Let's find the biaxial strain in the (0001) plane at which the in-plane stress of ZnCdSe2 (P6_3mc) hits 1.14 GPa, within 0.30 GPa. We use UPET with PET-OMat-S for each run. The settings we can run are -3, -1.5, +1.5 and +3 %, and those are the only ones available to us.

The first run is at +3 %, and it gives 2.44 GPa. Here the physics tells us where to go: more stretching needs more tensile stress. Our value is too high, so we step to −1.5 % and get −1.37 GPa.

If we draw a straight line through the last two points, it hits the target near +1.5 %. So we run at +1.5 %, the closest available setting, and get 1.30 GPa. This is close enough to 1.14 GPa, and we can stop after three runs.